We want the volume per atom of ZnPbTe2 (P-6m2) to equal 32.91 Å³, within 0.20 Å³. The setting we vary is the pressure. Each run is a PBE+D3(BJ) calculation in VASP 6.6.1. Keep in mind that only a few settings are available. They are 0, 0.5, 1, 1.5 and 2 GPa.

We begin at 0 GPa. The first run gives 36.30 Å³. The current value is too high. Here the physics helps, since pressure lowers the volume per atom. The next setting is therefore 0.5 GPa. It gives 35.26 Å³. From the last two runs, a linear estimate gives about 1.63 GPa. The nearest available setting is 1.5 GPa. It yields 33.85 Å³. Let us use a straight line through the last two results. It suggests about 2.17 GPa. The closest setting we can run is 2 GPa. The result there is 32.95 Å³. This value lies within the tolerance. The search ends after four runs.